# Locating a wanted minimum direct gap among crystals of three elements

The search covers 11 crystals of three elements and seeks a minimum direct gap of 1.41 eV, within 0.10 eV, using PBEsol in VASP 6.6.1 for one candidate after another.

The following table gives the mean nearest-neighbour distance of each candidate from earlier calculations.

| candidate | structure | mean nearest-neighbour distance (Å) |
|---|---|---|
| CaSnO3 | R-3 | 2.11 |
| SiGeO4 | Ima2 | 1.65 |
| SnPbO3 | I4/mcm | 2.17 |
| Cd7HgSe8 | Cm | 2.64 |
| Al4AsP3 | I-42m | 2.38 |
| Ba2ZnSb2 | Ibam | 2.98 |
| In3AsP2 | Imm2 | 2.56 |
| Al3BiO6 | Pm | 1.78 |
| NaLi5Bi2 | P3m1 | 2.82 |
| BaPbO3 | P6_3/mmc | 2.35 |
| Cd3Pb5O8 | Imm2 | 2.25 |

Earlier results for crystals of three elements show that those with a larger mean nearest-neighbour distance mostly have a smaller minimum direct gap. This guides the choice of candidates.

1. Ba2ZnSb2 comes first and gives 0.43 eV.
2. The value is too low, so Cd7HgSe8, with a smaller mean nearest-neighbour distance of 2.64 Å, comes next and gives 0.31 eV.
3. Cd7HgSe8 moves the result away from the target, which shows that the mean nearest-neighbour distance alone does not decide the outcome. Since the value lies below the target, the search picks Cd3Pb5O8, whose mean nearest-neighbour distance of 2.25 Å is smaller. It gives 1.43 eV.

This crystal meets the target of 1.41 eV, so no further candidate follows.